Which of the crystals with the cubic perovskite structure has the band gap we want

Which of 13 crystals with the cubic perovskite structure has a band gap of 2.84 eV, to within 0.20 eV? To find out, the band gap is calculated for one candidate at a time with HSE06 in VASP. The structures used here come from an earlier relaxation with r2SCAN, a different method from the one used for the values. Each candidate comes with a known mean atomic mass, listed here:

| candidate | mean atomic mass (u) |
|---|---|
| CsPbCl3 | 89 |
| KZnF3 | 32 |
| SrZrO3 | 45 |
| BaZrO3 | 55 |
| CaZrO3 | 36 |
| SrGeO3 | 42 |
| SrSnO3 | 51 |
| CaTiO3 | 27 |
| CrPbO3 | 61 |
| SrSiO3 | 33 |
| SnPbO3 | 75 |
| KTaSe3 | 91 |
| RbCdF3 | 51 |

The choice is guided by what earlier results show for crystals with the cubic perovskite structure: those with a higher mean atomic mass mostly have a smaller band gap. Beginning with BaZrO3, we obtain a band gap of 4.71 eV. That is too high, so the next candidate should have a higher mean atomic mass: SnPbO3, with 75 u. It gives 3.09 eV. Too high, so we turn to a higher mean atomic mass, choosing CsPbCl3 (89 u), which gives 2.89 eV. This is the crystal being sought, so the search ends here.